The question was which of 12 crystals that contain gallium had a band gap of 1.77 eV, within 0.07 eV. I calculated the band gap for one candidate at a time with HSE06 in PySCF 2.15.1. I used structures that had been relaxed beforehand with PBEsol.

The table below gives the known mean atomic mass of each candidate.

```
candidate  structure  mean atomic mass (u)
GaAlP2          P3m1                  39.7
Sc2GaN3        P-3m1                  33.6
GaAl3As4       P-43m                  56.3
GaAlAs2       Pmc2_1                  61.6
AlGa2As3        P3m1                  65.2
GaAlSb2         P3m1                  85.1
Ga3AlAs4       P-43m                  67.0
Ga3AsP2         P3m1                  57.7
GaN         wurtzite                  41.9
Ga2AsP         P-4m2                  61.3
GaSb        wurtzite                  95.7
Ga4Sb2AsP       P3m1                  78.5
```

Among crystals that contain gallium, earlier results showed mean atomic mass and band gap mostly moving in opposite directions: a higher mean atomic mass usually meant a smaller band gap. This guided the choice. My first pick was AlGa2As3, with a result of 1.50 eV. The result fell short, so the next pick was Ga3AsP2, which has a lower mean atomic mass (57.7 u). That gave 1.97 eV. From a linear estimate based on the last two results, the target corresponded to a mean atomic mass of roughly 60.9 u. The closest remaining candidate was Ga2AsP, at 61.3 u, which gave 1.82 eV. Since that was close enough to 1.77 eV, this crystal was the one sought.